Finding the shear strain between [11-20] and [1-100] that gives Al2GaB3N6 (P3m1) a target static permittivity

At which shear strain between [11-20] and [1-100] does the static permittivity of Al2GaB3N6 (P3m1) come to 11.12, within 0.04? We answer this with r2SCAN calculations in the unnamed code. Runs are available at 0, +1.5, +3 and +4.5 % and at no other setting.

We start at 0 % and obtain 10.24. Because the first run sits at an extreme setting and falls short of the target, every remaining candidate lies on one side of it. The next run uses +3 % and yields 10.54. The step helps but not enough. A run further on, at +4.5 %, returns 11.10. With this the search reaches 11.12 within the tolerance and stops.

The table below lists every run described above, in the order we carry them out.

```json
[
  {"strain (%)": 0, "static relative permittivity": 10.24},
  {"strain (%)": 3, "static relative permittivity": 10.54},
  {"strain (%)": 4.5, "static relative permittivity": 11.10}
]
```